## Tuning the volume per atom of H4SeCN2 (P2_12_12) by pressure

We look for the pressure at which the volume per atom of H4SeCN2 (P2_12_12) reaches 10.3 Å³, within 0.1 Å³, using rVV10 in VASP. Runs can only be done at 0, 1, 2 and 3 GPa.

We start at 0 GPa and obtain 11.6 Å³.

So far the result is too high. Given that pressure lowers the volume per atom, 2 GPa is the natural next step, and it gives 10.4 Å³.

This lies within the tolerance of the target, so the search ends after two runs.